The Young's modulus is calculated with LDA in SIESTA for one candidate at a time, until one of 12 crystals that contain lithium gives 257 GPa within 3 GPa. The table below lists the volume per atom of every candidate, as obtained in earlier calculations.

| candidate | structure | volume per atom (Å³) |
|---|---|---|
| LiPb | CsCl type | 20.957 |
| LiInO2 | P4/nmm | 11.204 |
| Na2Li2SeS | R3m | 20.051 |
| LiAu | CsCl type | 13.816 |
| Li2CuSb | F-43m | 14.875 |
| NaLi2Pb | Heusler | 19.928 |
| LiNbO3 | P4/mbm | 11.012 |
| Li6IBrCl4 | Cmmm | 17.985 |
| LiCl | rock salt | 15.403 |
| LiInSe2 | P3m1 | 24.904 |
| Li4I3Cl | P3m1 | 26.782 |
| LiScS2 | P-6m2 | 19.886 |

In choosing among the candidates, use is made of the observation that, for crystals that contain lithium, a larger volume per atom mostly goes with a lower Young's modulus.

LiInSe2 is calculated first, giving 35 GPa. The result is too low. LiInO2, whose volume per atom is smaller at 11.204 Å³, follows and gives 119 GPa. Since the value is too low, LiNbO3 is calculated next for its smaller volume per atom of 11.012 Å³. The result is 259 GPa. The crystal sought is thus identified after three runs.